Finding the number of layers that gives WTe2 (R3m) a chosen minimum direct gap

My aim was to find the number of layers for which the minimum direct gap of WTe2 (R3m) comes to 2.00 eV with an accuracy of 0.01 eV. I did this with PBE0@PBE in GPAW 26.7.0. The crystal structures used here had already been relaxed with rVV10. My calculations are limited to the settings 1, 2, 3 and 4 layers.

At 3 layers, where I began, the value came out as 2.05 eV. The first result was too high. To see which direction would bring it down, I also calculated at 1 layer and got 2.19 eV. Since the value moved away from the target, I turned around and tried 4 layers, which gave 1.99 eV. That is close enough to the target of 2.00 eV, and the search ended after three runs.